Effect of pressure on the minimum direct gap of ZrO2 (P2_1/c)

At what pressure does the minimum direct gap of ZrO2 (P2_1/c) come to 4.2 eV, within 0.1 eV? Calculations with PBEsol in VASP 6.6.1 answer this. The computed data cover only the settings 0, 3, 6 and 12 GPa.

Run one, at 6 GPa, gives 3.9 eV.

To learn which way raises the value, which is too low, a second run at 12 GPa follows, with 4.2 eV.

This meets the target within the tolerance and concludes the search.